We have 11 crystals of space group I4/mmm, and we want to find one with a net spin moment per atom of 0.411 μB, within 0.060 μB. The net spin moment per atom is calculated with LDA in VASP 6.6.1, one candidate at a time. The crystal structures used here were relaxed beforehand with a different method, r2SCAN.

Earlier calculations give us the density of states near the Fermi level of every candidate. These values are collected in the following table.

| candidate | DOS within 0.2 eV of the Fermi level (states/eV per atom) |
|---|---|
| Sr2CrO4 | 0.39 |
| Ba2Fe2Se2Br2O | 0.70 |
| Sc2Zn4FeGe2 | 0.53 |
| FeCo2Pd | 1.07 |
| Ba2Fe2Se2OF2 | 0.54 |
| Ti3Cu4 | 0.61 |
| ThFe2 | 1.33 |
| Ba2Fe2H2Se2O | 0.53 |
| Fe2NiPt5 | 1.22 |
| Ba2Fe2Se2Cl2O | 0.56 |
| ThMn2 | 1.69 |

Earlier calculations on crystals of space group I4/mmm show a trend that guides our choice: crystals of this kind with a higher density of states near the Fermi level mostly have a larger net spin moment per atom.

1. First we take ThFe2, for which the net spin moment per atom is 1.244 μB.
2. The result is above the target. Moving to a lower density of states near the Fermi level leads to Ti3Cu4, whose density of states near the Fermi level is 0.61 states/eV per atom. The calculation gives 0.038 μB.
3. Joining the last two results with a straight line points to a density of states near the Fermi level near 0.83 states/eV per atom. We choose Ba2Fe2Se2Br2O, whose density of states near the Fermi level of 0.70 states/eV per atom is closest, and get 0.873 μB.

Here the search stops without a result. If we follow the rule that guided it and look at the values gathered so far, the density of states near the Fermi level we are after should be between 0.61 states/eV per atom and 0.70 states/eV per atom. No untried candidate sits inside those bounds. Of all the crystals we computed in three runs, Ti3Cu4 came closest, with a value of 0.038 μB.